The aim here is to find the biaxial strain in the (001) plane at which Ga2SbAs (P-4m2) has a density of 5.579 g/cm³, give or take 0.020 g/cm³. Each run uses r2SCAN+SOC in the unnamed plane-wave code. For this, the options are -2.4, -1.2, 0, +1.2 and +2.4 %, with nothing outside that list.

Run one is at +1.2 % and comes out at 5.352 g/cm³. The value so far is too low. Since stretching a crystal usually lowers its density, the next run uses 0 %, which gives 5.425 g/cm³. Using a straight line through the two latest runs, the estimate is about −2.5 %. The nearest setting available is −2.4 %. Result: 5.583 g/cm³. Close enough to 5.579 g/cm³, so no further runs are needed.